We look for a crystal with a formation energy of −1.356 eV/atom, give or take 0.050 eV/atom, among 15 crystals of space group I-4m2. Each candidate is calculated in turn with PBEsol in the unnamed plane-wave code.

From earlier calculations, the volume per atom of each candidate is already known. The values are listed below.

```
candidate,volume per atom (Å³)
YGa3Pt,17.8
TiVO4,10.9
Cs2TeSeO8,20.8
TiTa2NbN4,10.2
TiAlN,11.7
WMoN,11.8
Al5GaIn2As8,24.0
Ge4Sn,25.1
Ga3In2N5,12.9
Ge4C,17.9
SrCuAuGe2,19.5
AlCuAg2,14.8
CaCoNiSn2,19.7
In2CuAsSe2,25.4
TiMoN,11.7
```

To choose among the candidates, we relied on a trend seen in earlier results for crystals of space group I-4m2: a larger volume per atom mostly comes with a higher formation energy.

First we calculate YGa3Pt and obtain −0.737 eV/atom.

Since the value is too high, the next choice is Ga3In2N5, with a smaller volume per atom of 12.9 Å³. Its result is −0.301 eV/atom.

Here the result for Ga3In2N5 went against the trend in volume per atom, moving away from the target. We take this into account and continue. To bring the value down, we take TiTa2NbN4, which has a smaller volume per atom (10.2 Å³). This gives −1.322 eV/atom.

That matches the target of −1.356 eV/atom, and the search stops after three runs.